### The density of crystals of three elements and a search for a target value

The task is to find, among 10 crystals of three elements, a crystal with a density of 4.507 g/cm³. The tolerance is 0.200 g/cm³. The calculations use optB88-vdW in CP2K, one candidate at a time. We know the mean atomic mass of each candidate in advance. The table shows these values.

| candidate | mean atomic mass (u) |
|---|---|
| KZnBi (P4/nmm) | 104 |
| Si2GeN4 (P2_1/m) | 26 |
| NaHF2 (R-3m) | 15 |
| Ti2CS (P6_3/mmc) | 35 |
| WTeS (P3m1) | 114 |
| HgPbTe2 (R-3m) | 166 |
| Zr3CN2 (Immm) | 52 |
| KLaTe2 (R-3m) | 108 |
| YAl2N3 (Immm) | 31 |
| Sb2TeSe (P3m1) | 113 |

Earlier results for crystals of three elements show a pattern. Those with a higher mean atomic mass mostly have a higher density. This guides our choice among them.

1. We start with Si2GeN4. The calculation gives 3.896 g/cm³.
2. This result is too low. A crystal with a higher mean atomic mass is tried next. That is Ti2CS, with a mean atomic mass of 35 u. It gives 4.611 g/cm³.

The value meets the target of 4.507 g/cm³. The search ends with this crystal.